Calculations at the SevenNet-l3i5 level in SevenNet 0.13.0 are used here to find at which biaxial strain in the (11-20) plane the density of K2TaNbO6 (R3m) equals 5.62 g/cm³, within 0.02 g/cm³. The available settings are -4.5, -3, -1.5 and 0 %, and runs at settings in between are not possible.

The search begins at 0 %, which gives 5.56 g/cm³.
At present the value is too low. Physics tells us that stretching a crystal usually lowers its density, so -3 % comes next. Its result is 5.78 g/cm³.
From the last two runs, a straight line puts the target at about -0.8 %. Closest to that is -1.5 %, with a result of 5.66 g/cm³.
Neither -1.5 % nor 0 % is close enough, although these neighbouring settings give results on either side of 5.62 g/cm³. Of the two, -1.5 % is closer, at 5.66 g/cm³. A linear estimate between them reaches the target at roughly -0.9 %.